The exercise asked at which biaxial strain in the (110) plane the mean nearest-neighbour distance of GaSb (zinc blende) reached 2.655 Å, within 0.002 Å. Calculations with PBEsol in VASP 6.6.1 were used to answer it. Calculations were limited to the settings -1, 0, +1 and +2 %.

The first run, at 0 %, gave 2.646 Å. The result so far was too low. Since stretching a crystal usually moves its atoms apart, the next run used +2 %, which gave 2.661 Å.

Drawing a straight line through the last two results, we estimated the target at about +1.2 %. We ran at +1 %, the nearest available setting, and obtained 2.654 Å. This met the target: at +1 % the result was 2.654 Å.